Selecting a crystal by change in volume per atom from bismuth-doped crystals

To find which of 15 bismuth-doped crystals has a change in volume per atom of 0.98 % within 0.20 %, I calculated the candidates one by one using GPAW at the PBEsol level.

I list below the distance to the site's neighbours of the candidates, as known from earlier calculations.

| candidate | crystal structure | defect | mean distance to neighbours (Å) |
|---|---|---|---|
| AlGaTeS2 | Imm2 | Bi-doped, cell of 30 atoms | 2.7045 |
| ZnHgSiSe4 | I-4 | Bi-doped, cell of 35 atoms | 2.7311 |
| PbF2 | Immm | Bi-doped, +1.6% biaxial strain in the (110) plane, cell of 24 atoms | 2.4322 |
| PbTe | rock salt | Bi-doped, cell of 32 atoms | 3.1864 |
| CaPbS2 | R-3m | Bi-doped, cell of 28 atoms | 2.8374 |
| Ge4SnTe4Se | Cm | Bi-doped, cell of 30 atoms | 2.9332 |
| HfTeF2 | P4/mmm | Bi-doped, cell of 32 atoms | 2.2752 |
| PtTeS | P3m1 | Bi-doped, cell of 27 atoms | 2.7332 |
| Li2HfPbSe4 | Pmm2 | Bi-doped, cell of 32 atoms | 2.7922 |
| Ca2Br3Cl | Pm | Bi-doped, cell of 24 atoms | 3.0530 |
| MoSiGe | I4mm | Bi-doped, cell of 27 atoms | 2.7720 |
| SiGeO4 | Cmmm | Bi-doped, cell of 24 atoms | 2.1225 |
| Si2Ge3Sn2C | R3m | Bi-doped, cell of 32 atoms | 2.7030 |
| Si6SnC | R3m | Bi-doped, cell of 32 atoms | 2.5507 |
| Si2GeC | P-4m2 | Bi-doped, cell of 32 atoms | 2.6973 |

Earlier results show a tendency among bismuth-doped crystals: a larger distance to the site's neighbours mostly goes with a smaller change in volume per atom. This served as a guide for the choice.

I began with Bi-doped PbTe, which gave -0.50 %. As the result was below the target, the next candidate needed a smaller distance to the site's neighbours. Bi-doped Ca2Br3Cl, with 3.0530 Å, gave 0.92 %. With this result inside the tolerance, this crystal is the one sought, found after two runs.